The aim was to identify the biaxial strain in its plane at which ZnSn3O4 (single layer) has an effective electron mass of 0.676 mₑ, within 0.008 mₑ. To this end, PBEsol calculations were carried out with VASP 6.6.1. The available settings are restricted to 0, +1.5, +3 and +4.5 %.

The first calculation, performed at +1.5 %, yielded 0.596 mₑ. The first result is below the target, so a second point at +3 % was calculated to find the direction of change. A value of 0.545 mₑ was obtained. A straight line through the last two runs reaches the target at about -0.9 %. The nearest available setting, 0 %, gave 0.675 mₑ. The deviation from the target of 0.676 mₑ is smaller than the tolerance, and the search was stopped at this point.